# Matching a required energy above the bulk of TiPI (P3m1) through the number of layers

Using LDA in GPAW, we searched for the number of layers at which the energy above the bulk of TiPI (P3m1) came to 0.463 J/m², within 0.006 J/m². Calculations could be done only for the settings 1, 2, 3 and 4 layers, and no values between or beyond these were available.

The first run, at 1 layer, gave 0.344 J/m².

The value from the first run was too low, and that run had been made at one end of the range of settings. This left only settings on one side, and of these 3 layers was run next, giving 0.448 J/m².

The change went the right way but fell short of the target, so I went further, to 4 layers. It gave 0.463 J/m².

The result was within the tolerance, and the search ended here after three runs.

For reference, the runs from this section were collected in the following table in the order they were made.

```
layers  energy above the bulk (J/m²)
1                              0.344
3                              0.448
4                              0.463
```